Volume per atom of ScInN2 (P4/mmm) as a function of share of In replaced by Ga

This section records a search for the share of In replaced by Ga at which the volume per atom of ScInN2 (P4/mmm) equals 12.20 Å³ to within 0.07 Å³. All runs used MACE-MPA-0 in MACE. I can only run the calculation at the following settings: 0, 33.3, 66.7 and 100 %.

I started at 100 %, which gives 10.82 Å³. The first run was at an extreme setting and gave a value that was too low. Only settings on one side of it remain, so I continued with 66.7 %, which gives 11.29 Å³.

The linear estimate from the last two runs is about 2 %. I used 0 %, the nearest setting available, and it gives 12.25 Å³. The result meets the target of 12.20 Å³ within the tolerance, so the search ends after three runs.